**Search over biaxial strain in the (0001) plane for a chosen maximum zone-centre phonon frequency without LO shift in ZrSiC2 (P3m1)**

The question is which biaxial strain in the (0001) plane gives ZrSiC2 (P3m1) a maximum zone-centre phonon frequency without LO shift of 850 cm⁻¹, within 1 cm⁻¹. It is answered by calculations with r2SCAN, carried out in the unnamed plane-wave code. Calculations are available only at the following settings: -1.6, -0.8, 0, +0.8 and +1.6 %.

The first setting tried is +1.6 %, and the value there is 832 cm⁻¹. With the first value too low at an end of the available range, all remaining settings lie on one side of it. Next comes 0 %, at which the result is 840 cm⁻¹. The last two runs, joined by a straight line, point to about -2.00 %. The nearest setting that can be used is -1.6 %, giving 850 cm⁻¹. As this falls within the tolerance, the search is complete.